The question addressed by these MACE-MPA-0 calculations in MACE is at which biaxial strain in the (001) plane the volume per atom of Bi2SeO2 (I4/mmm) equals 18.71 Å³, within a tolerance of 0.04 Å³. Only the settings -1.6, -0.8, 0, +0.8 and +1.6 % were available for the runs.

The first run, at 0 %, gives 19.06 Å³.

At this point the result is too high. It is known that stretching a crystal usually gives it more volume. This points the search toward -1.6 %, where the value is 18.71 Å³.

The value is close enough to the target, and the search ends after two runs.